This entry seeks, among 10 crystals of space group I4_1/amd, one with a minimum direct gap of 2.2 eV, within 0.1 eV. The minimum direct gap is calculated for one candidate at a time with HSE06 in VASP. Structural relaxation preceded these calculations and was done with r2SCAN.

Each candidate's mean atomic mass, known beforehand, is given in the following table.

| candidate | mean atomic mass (u) |
|---|---|
| LiTlO2 | 60.8 |
| Si2Ge | 42.9 |
| ScInN2 | 46.9 |
| LuInN2 | 79.5 |
| LiGaO2 | 27.2 |
| NbBO4 | 28.0 |
| LiInO2 | 38.4 |
| LiAlO2 | 16.5 |
| LuVO4 | 48.3 |
| ZrO2 | 41.1 |

Earlier results for crystals of space group I4_1/amd show that those with a higher mean atomic mass mostly have a smaller minimum direct gap. This guides the choice among the candidates. The first candidate is LuVO4, with a minimum direct gap of 4.5 eV. With the result too high, LiTlO2 is chosen for its higher mean atomic mass of 60.8 u. It returns 2.5 eV. Too high a value calls for a higher mean atomic mass. The candidate LuInN2, with 79.5 u, is calculated next and gives 2.2 eV. With this result, the crystal sought has been found, and the search stops after three runs.